Among 8 crystals of space group C2/m, one with an effective electron mass of 0.396 mₑ, within 0.010 mₑ, is sought. The effective electron mass is calculated for one candidate at a time at the LDA level with CP2K. All calculations were carried out on structures previously relaxed with r2SCAN.

The following table lists the candidates together with their minimum direct gap, taken from earlier calculations.

| candidate | minimum direct gap (eV) |
|---|---|
| Mg2Sb2O7 | 2.386 |
| Sc4AlInN6 | 1.558 |
| Mg2Bi2O7 | 0.629 |
| YScIn2N4 | 1.862 |
| Mg2P2O7 | 5.656 |
| Mg2As2O7 | 3.278 |
| Sc2AlIn3N6 | 2.336 |
| Zr2Al2O7 | 3.479 |

Earlier results for crystals of space group C2/m show that a larger minimum direct gap mostly goes with a larger effective electron mass, and this trend is used to guide the choice of candidates.

A value of 0.327 mₑ is obtained for Mg2Sb2O7, the first candidate.

A larger minimum direct gap is sought next because the value is too low, and Mg2As2O7, with a minimum direct gap of 3.278 eV, gives 0.388 mₑ.

With this value, the target of 0.396 mₑ is reached, and this crystal was taken as the answer after two runs.